The aim is to find the thickness of a film with (11-20) faces at which the electron affinity of KBrO3 (R3m) reaches 2.43 eV, within 0.02 eV. This is determined from PBEsol calculations in the unnamed plane-wave code. Results can be obtained for 5.9, 8.9, 11.8 and 14.8 Å, and for no setting in between or beyond.

The initial run is at 14.8 Å. It gives 2.59 eV. The first run used the setting at one end of the range. Its value was too high. Only settings on one side are left, so 11.8 Å is next. It gives 2.52 eV. The last step went the right way but not far enough, so the next run is at 8.9 Å. It gives 2.44 eV. This meets the target within the tolerance. The search ends after three runs.